Biaxial strain in the (0001) plane as a control parameter for the strain normal to the plane of HfAl2 (P6_3/mmc)

At which biaxial strain in the (0001) plane does HfAl2 (P6_3/mmc) reach a strain normal to the plane of 0.418 %, within 0.090 %? We determine this by PBEsol calculations with GPAW. In this protocol, the allowed settings are fixed to -1.6, -0.8, +0.8 and +1.6 %. Intermediate settings cannot be run.

We begin with +0.8 %, which yields −0.423 %.

Known from physics: a crystal that is stretched in a plane usually gets thinner across it. With the current value too low, the search moves to −1.6 % and obtains 0.852 %.

A straight line through the last two runs reaches the target at about −0.78 %. The nearest available setting is −0.8 %, which gives 0.424 %.

That is close enough to the target, and no further run is needed.